# Target mean nearest-neighbour distance of SiC (R3m): determination of the required strain along [0001] under uniaxial stress

For SiC (R3m), the strain along [0001] under uniaxial stress giving a mean nearest-neighbour distance of 1.8884 Å within 0.0004 Å is located with r2SCAN calculations in the unnamed plane-wave code. Results can be obtained at -0.75, 0, +0.75 and +1.5 % and at no intermediate or additional settings.

Starting at 0 %, the result is 1.8849 Å. It is known that stretching a crystal usually moves its atoms apart. With the current value too low, +0.75 % was therefore chosen next, and 1.8867 Å was obtained.

The linear estimate based on the last two runs is +1.46 %. Taking the nearest available setting, +1.5 %, yields 1.8884 Å. The target of 1.8884 Å is thus met within the tolerance, and the search is concluded after three runs.